Here the task is to tune the share of Ti replaced by V until the lattice parameter c of TiSi (Pnma) is 4.9598 Å, within 0.0020 Å. The runs are done with PBE in the unnamed code. Keep in mind that runs exist for 0, 6.25, 12.5 and 25 % only.

The first run, at 12.5 %, gives 4.9844 Å. Too high so far. Since one run says nothing about the direction, we add a run at 0 %. It gives 5.0074 Å. The linear estimate from the last two runs is about 25.9 %. Of the available settings, 25 % is nearest. It gives 4.9596 Å. This is within the tolerance, so the search ends here.

The table gives the complete set of runs described above, from first to last.

| share replaced (%) | c (Å) |
|---|---|
| 12.5 | 4.9844 |
| 0 | 5.0074 |
| 25 | 4.9596 |